To establish the pressure that gives ZrTiSi4 (Amm2) a density of 4.74 g/cm³, within 0.02 g/cm³, a series of CHGNet 0.3.0 calculations is run in the chgnet package. Calculations are available only at 0, 4, 8 and 12 GPa.

The search begins at 0 GPa, where the result is 4.46 g/cm³. Because pressure raises the density, a value that is too low points to 4 GPa as the next setting. This run gives 4.62 g/cm³. The last two results, joined by a straight line, point to about 7.0 GPa. The nearest available setting is used, at 8 GPa, and gives 4.73 g/cm³. The value is thus close enough to the target of 4.74 g/cm³, and the search concludes.